Finding the pressure at which LaYAl2O6 (I-42m) reaches a target lattice parameter c

At which pressure does the lattice parameter c of LaYAl2O6 (I-42m) reach 7.46 Å, within 0.01 Å? We answer this with PBEsol calculations in VASP. The available settings are 0, 4, 8, 12 and 16 GPa. Runs at any other setting are not possible.

The first run, at 0 GPa, gives 7.54 Å.

The last run gives a value that is too high. The next setting follows from the fact that pressure usually shortens the lattice parameters. It is 8 GPa, and it gives 7.47 Å. This meets the target. The search is over after two runs.